Calculations with VASP at the PBEsol level are employed to determine the pressure at which the density of Si3C (R3m) equals 3.063 g/cm³ within 0.030 g/cm³. It should be kept in mind that the available settings are limited to 0, 5, 10, 15 and 20 GPa.

The opening run is made at 5 GPa and returns 2.941 g/cm³. The result so far was too low, and since pressure raises the density, the next run used 15 GPa, which gave 3.155 g/cm³.

Linear estimation from the two most recent results places the target near 10.7 GPa. The closest setting on offer is 10 GPa, where the result is 3.051 g/cm³. This value is within the tolerance of the target, so no further runs were needed, and the search was complete after three runs.